**NiO (rock salt): biaxial strain in the (110) plane needed for a chosen density**

Goal: find the biaxial strain in the (110) plane at which the density of NiO (rock salt) reaches 6.726 g/cm³, within 0.009 g/cm³. Calculations with PBE in VASP answer this. The settings open to us are limited to -1.6, -0.8, 0, +0.8 and +1.6 %.

First run at 0 % gives 6.635 g/cm³. Stretching a crystal usually lowers its density. With the current value too low, that points to -1.6 %, which gives 6.728 g/cm³. Close enough to 6.726 g/cm³, and the search stops here. Exactly 6.726 g/cm³ would need about -1.566 %, interpolated between the runs.